The uniaxial stress of SnPb6Se7 (I4/mmm) is to reach 1.571 GPa, within 0.200 GPa, by a suitable choice of strain along [001] under uniaxial stress. Calculations with PBE in the unnamed code find it. Runs are possible only at -2, -1, +1 and +2 %.

The first run, at -2 %, gives -2.604 GPa. Because more stretching needs more tensile stress, a result that is too low calls for +1 % next. It gives 1.061 GPa.

The last step went the right way but not far enough, so the next run is at +2 %, further on. It gives 1.987 GPa. Between +1 % and +2 % the result passes 1.571 GPa, but no available setting lies within the tolerance. Best: +2 %, giving 1.987 GPa. A straight line through the two results gives about +1.6 % for 1.571 GPa.